# Density as a selection criterion for crystals that contain palladium

The task is to find, among 11 crystals that contain palladium, one with a density of 8.536 g/cm³ ± 0.300 g/cm³. The candidates are calculated one after another with PET-MAD-S 1.6 in UPET. The search is guided by the mean atomic mass, which is known for all candidates:

<table>
<tr><th>candidate</th><th>structure</th><th>mean atomic mass (u)</th></tr>
<tr><td>HfPdGe</td><td>P4/nmm</td><td>119.2</td></tr>
<tr><td>Pd2Pb3</td><td>P-3m1</td><td>166.9</td></tr>
<tr><td>Mg2PdPt</td><td>C2/m</td><td>87.5</td></tr>
<tr><td>Cs2Pd3S4</td><td>Fmmm</td><td>79.3</td></tr>
<tr><td>Cs2PdCl4</td><td>P4/mmm</td><td>73.4</td></tr>
<tr><td>Pd2Si</td><td>Pnnm</td><td>80.3</td></tr>
<tr><td>Co3PdSi3Ge</td><td>R3</td><td>55.0</td></tr>
<tr><td>Ba2PdO3</td><td>Immm</td><td>71.5</td></tr>
<tr><td>PdIrGe</td><td>P6_3/mmc</td><td>123.8</td></tr>
<tr><td>Ga2Pd</td><td>I4/mcm</td><td>82.0</td></tr>
<tr><td>PdSe2</td><td>Pbca</td><td>88.1</td></tr>
</table>

Earlier results for crystals that contain palladium show that those with a higher mean atomic mass mostly have a higher density. This guides the choice of candidates.

We start with PdIrGe, which gives 14.187 g/cm³.

The value is too high. Moving to a lower mean atomic mass, we calculate Ba2PdO3, whose mean atomic mass is 71.5 u, and obtain 6.786 g/cm³.

A linear estimate places the target near a mean atomic mass of 83.9 u. The next candidate is Ga2Pd (82.0 u), the closest of those remaining, with a result of 8.430 g/cm³.

Since this value is within the tolerance of the target, the crystal is the one sought, found after three runs.